The aim is to find, among 13 antimony-doped crystals, one with a substitution energy of 2.98 eV ± 0.10 eV. Candidates are calculated one by one with PBE+D3(BJ) in VASP.

The change in volume per atom of each candidate is known from earlier calculations:

| candidate | crystal structure | defect | change in volume (%) |
|---|---|---|---|
| VW2MoS8 | Pmm2 | Sb-doped, cell of 24 atoms | 4.0 |
| TiSn3Se8 | P-3m1 | Sb-doped, cell of 36 atoms | 0.4 |
| W3MoSe4S4 | Cm | Sb-doped, cell of 24 atoms | 1.1 |
| CrWSe2S2 | P3m1 | Sb-doped, −2% biaxial strain in the (0001) plane, cell of 24 atoms | 1.6 |
| PtSnTe4 | P2/m | Sb-doped, cell of 24 atoms | 0.2 |
| Al4TeSe2S | P3m1 | Sb-doped, cell of 32 atoms | 0.6 |
| In4Te2SeS | P3m1 | Sb-doped, cell of 32 atoms | 1.9 |
| SnS2 | CdI2 type | Sb-doped, −2.4% biaxial strain in the (0001) plane, cell of 27 atoms | 0.0 |
| TiTe2 | CdI2 type | Sb-doped, cell of 27 atoms | −0.8 |
| BeBr2 | Ibam | Sb-doped, cell of 30 atoms | 8.6 |
| Pt3Se4S2 | C2/m | Sb-doped, cell of 27 atoms | 1.6 |
| Pt2SnSe6 | P-3m1 | Sb-doped, cell of 36 atoms | 0.4 |
| NbWTe2Se2 | P3m1 | Sb-doped, cell of 24 atoms | −0.8 |

For antimony-doped crystals, a larger change in volume per atom mostly goes with a higher substitution energy. The choice of candidate follows this. The search begins with Sb-doped Al4TeSe2S. The calculated substitution energy is 2.53 eV. To bring the value up, a crystal with a larger change in volume per atom is chosen. This is Sb-doped Pt3Se4S2 (1.6 %), which gives 0.12 eV. This goes against the rule of thumb: Sb-doped Pt3Se4S2 moved the value away from the target. So the change in volume per atom alone does not decide it. We continue. To bring the value up, a crystal with a larger change in volume per atom is chosen. This is Sb-doped BeBr2 (8.6 %), which gives 2.96 eV. This crystal is the one that was looked for.